### Which of the crystals of space group P3m1 has the wanted minimum direct gap

Which of 11 crystals of space group P3m1 has a minimum direct gap of 2.018 eV, within 0.100 eV? The minimum direct gap is calculated for one candidate at a time, with r2SCAN in the unnamed plane-wave code.

From earlier calculations, we already have the volume per atom for each candidate:

```
candidate  volume per atom (Å³)
CdS                      25.390
MgZn3Se4                 23.598
ZnCdHgTe3                33.051
MgZrN2                   12.703
Ca2CdHgS4                28.314
HfCdN2                   13.637
MgTiN2                   10.891
MgHfN2                   12.422
MgHgTeSe                 30.995
Ti2SiPbO8                24.168
Si4PbC5                  11.745
```

We can use a trend here. Earlier results for crystals of space group P3m1 show that the minimum direct gap is mostly smaller where the volume per atom is larger. This points to the next candidate.

1. We start with ZnCdHgTe3. The result is 0.488 eV.
2. That is too low. So a crystal with a smaller volume per atom comes next: MgZn3Se4, whose volume per atom is 23.598 Å³. It gives 2.051 eV.

That is close enough to 2.018 eV. The search ends after two runs.